Na4BrCl3 (I4/mmm): adjusting biaxial strain in the (100) plane to reach a set band gap

We looked for the biaxial strain in the (100) plane at which Na4BrCl3 (I4/mmm) has a band gap of 5.545 eV, to within 0.007 eV, using r2SCAN in GPAW 26.7.0. All calculations started from structures that had been relaxed with PBE. Only the settings -0.75, 0, +0.75 and +1.5 % were available for the runs.

The search began at 0 %. The result was 5.496 eV. The value fell short of the target. To find the direction, we added a run at +0.75 % and obtained 5.450 eV. Following a straight line through the last two points, the target should be reached near −0.80 %. We used −0.75 %, the nearest available setting, and obtained 5.542 eV. That result met the target of 5.545 eV, and no further runs were made.